**Band gap of Ga3InSe3S (P3m1) as a function of strain along [0001] under uniaxial stress**

Question: at which strain along [0001] under uniaxial stress does the band gap of Ga3InSe3S (P3m1) reach 1.40 eV, within 0.01 eV? We answer this with r2SCAN+rVV10 calculations in the unnamed code. The list of possible settings is fixed: 0, +0.5, +1 and +1.5 %. Runs at other settings are not possible.

The search begins at +1.5 %, with a result of 1.43 eV. Run one sat at the edge of the available settings. The value it gave was too high. So the search can only move one way from here. Next up is +1 %, which gives 1.40 eV. That is close enough to 1.40 eV. We stop after two runs.